At what biaxial strain in the (001) plane does the strain normal to the plane of Al3InO6 (Cm) reach -1.38 %, within 0.10 %? Calculations with SevenNet-l3i5 in SevenNet answer the question. Runs were possible at a fixed set of values, namely -1.6, -0.8, +0.8 and +1.6 %.

The search begins at -1.6 %, which gives 1.29 %. So far the value is too high. Physics tells us that a crystal that is stretched in a plane usually gets thinner across it. That points the search toward -0.8 %. The run there gives 0.62 %. A linear estimate from the last two runs puts the target near +1.59 %. We run at +1.6 %, the nearest setting. The result is -1.34 %. This meets the target closely enough, and the search ends.